We look for a crystal with a volume per atom of 13.9 Å³, give or take 0.7 Å³, among 16 crystals of four elements. The volume per atom is computed for one candidate after another, with MACE-MPA-0+D3(BJ) in MACE. For every candidate, the mean atomic mass is known in advance. Here they are:

```json
[
  {"candidate": "NaLiY2S4", "structure": "Cm", "mean atomic mass (u)": 42.0},
  {"candidate": "Al2Ga4Sb3P3", "structure": "Pmm2", "mean atomic mass (u)": 65.9},
  {"candidate": "BaCaHf2O6", "structure": "P4/mmm", "mean atomic mass (u)": 63.0},
  {"candidate": "YGaPbO4", "structure": "I4mm", "mean atomic mass (u)": 61.4},
  {"candidate": "GaTlTeSe", "structure": "R3m", "mean atomic mass (u)": 120.2},
  {"candidate": "MgZn2Ga2O6", "structure": "R3m", "mean atomic mass (u)": 35.5},
  {"candidate": "Sr2ZrSnO6", "structure": "P4/m", "mean atomic mass (u)": 48.1},
  {"candidate": "NaZr2BiO6", "structure": "P4mm", "mean atomic mass (u)": 51.0},
  {"candidate": "BaSrTi2O6", "structure": "P4/mmm", "mean atomic mass (u)": 41.7},
  {"candidate": "Mg4HfTiS8", "structure": "P222_1", "mean atomic mass (u)": 41.4},
  {"candidate": "Ga2Tl2TeSe3", "structure": "P3m1", "mean atomic mass (u)": 114.1},
  {"candidate": "Ga4TeSe2S", "structure": "P3m1", "mean atomic mass (u)": 74.6},
  {"candidate": "LaAl2GaO6", "structure": "R3", "mean atomic mass (u)": 35.9},
  {"candidate": "BaGeCO", "structure": "P3m1", "mean atomic mass (u)": 59.5},
  {"candidate": "KScTi2O6", "structure": "Amm2", "mean atomic mass (u)": 27.6},
  {"candidate": "Si2GeSnO8", "structure": "Immm", "mean atomic mass (u)": 31.3}
]
```

Among crystals of four elements, a higher mean atomic mass has mostly gone with a larger volume per atom in earlier results. We use that to guide the choice.

Our first calculation is for Al2Ga4Sb3P3 and gives 24.0 Å³. The value lies above the target, and KScTi2O6, whose mean atomic mass of 27.6 u is lower, is tried next. The result is 11.9 Å³. A straight line through the last two results puts the target at a mean atomic mass of about 33.9 u. Of the candidates left, MgZn2Ga2O6 comes nearest (35.5 u), and it gives 11.3 Å³. The step to MgZn2Ga2O6 went against expectations and away from the target. The mean atomic mass alone does not decide the outcome, and we continue from here. Being too low, this pointed to a crystal with a higher mean atomic mass. The choice was Sr2ZrSnO6, with 48.1 u, and it gave 13.8 Å³. That matches the target of 13.9 Å³, and the search ends after four runs.